Finding the biaxial strain in the (0001) plane that gives Zn2SeS (P3m1) a chosen volume per atom

The aim is a volume per atom of 20.044 Å³ for Zn2SeS (P3m1), within 0.050 Å³, and the setting to vary is the biaxial strain in the (0001) plane. Each run is an r2SCAN calculation in VASP. Runs are possible at -3.6, -2.4, -1.2 and 0 %, and at no other settings.

At 0 % I obtain 21.109 Å³. I have a value that is too high. Because stretching a crystal usually gives it more volume, the next setting to try is -2.4 %, and it yields 20.403 Å³. If the value changed linearly, the target would be reached at about -3.6 %. The closest available setting is -3.6 %. It gives 20.060 Å³. This is near enough to 20.044 Å³, and the search is finished.